# YSc2InN4 (I4/mmm): setting the minimum direct gap by shear strain between [110] and [001]

For YSc2InN4 (I4/mmm), the shear strain between [110] and [001] is varied until the minimum direct gap reaches 0.99 eV, within 0.01 eV. Each value comes from r2SCAN in VASP. Only the settings 0, +2.25, +4.5 and +6.75 % are available for runs.

A first run at 0 % yields 1.08 eV. +2.25 % is tried next and gives 1.04 eV. It was the only direction left, because the first run used an extreme setting and its value was too high. From a linear estimate the target lies at about +5.1 %. Running at the nearest setting, +4.5 %, yields 0.98 eV. With this result inside the tolerance, the search is complete.